Target: a mean nearest-neighbour distance of 2.1782 Å for K2TeOF4 (Cmcm), within 0.0020 Å, to be reached by adjusting the pressure. Runs use PBEsol in VASP 6.6.1. Calculations are available at 0, 1.5, 3 and 4.5 GPa and at no other settings.

A first calculation at 3 GPa yields 2.1546 Å.

Current result too low, and pressure usually brings the atoms closer together, so the search moves to 0 GPa. Result: 2.1773 Å.

The search ends with this run, as the result lies within the tolerance.